This search targets an ionisation energy of 4.782 eV, within 0.100 eV, among 10 films that contain aluminium. Each candidate is calculated separately with r2SCAN in VASP. All structures had been relaxed with PBEsol prior to these calculations. For each candidate, the band gap is known from earlier calculations and is listed below.

| candidate | crystal structure | film | band gap (eV) |
|---|---|---|---|
| AlH3(11-20) | R-3c | 4.4 Å | 3.615 |
| AlGa4P5(11-20) | R3m | 7.7 Å | 1.490 |
| AlInB2Sb4(010) | Cm | 4.0 Å | 1.179 |
| Al2GaIn3As3P3(010) | Cm | 18.4 Å | 1.367 |
| Sc3AlInN5(010) | Cm | 6.7 Å | 2.050 |
| AlIn2Sb2As(010) | Imm2 | 6.6 Å | 0.432 |
| CaAlAs(11-20) | P3m1 | 9.9 Å | 0.382 |
| Al3As2P(100) | I-4m2 | 9.9 Å | 1.091 |
| AlPS4(100) | I-4 | 11.1 Å | 2.281 |
| AlGaInSb3(010) | Cm | 13.3 Å | 0.871 |

Prior data on films that contain aluminium link a larger band gap with a higher ionisation energy in most cases. This relation directs the search. For Al2GaIn3As3P3(010), the first candidate, the ionisation energy comes out as 5.441 eV. To lower the result, the search moves to a smaller band gap with AlGaInSb3(010) (0.871 eV), which gives 4.821 eV. With the target of 4.782 eV met, this crystal is the one sought, found after two runs.